# Sc5In2N7 (I4/mmm): setting the band gap by changing the biaxial strain in the (001) plane

The target is a band gap of 0.501 eV for Sc5In2N7 (I4/mmm), with a tolerance of 0.007 eV. The biaxial strain in the (001) plane is varied, and each setting is calculated with r2SCAN in VASP. Before these calculations, the structures had been relaxed with PBEsol. Only the values -2.25, -1.5, -0.75 and 0 % can be sampled in the calculations.

At -2.25 %, the first run gives 0.441 eV.

Run one used the outermost setting, and the value came out too low. The remaining settings are all on one side. The search moved to -1.5 %. This run gave 0.503 eV. This is within the tolerance of the target. The search ends here.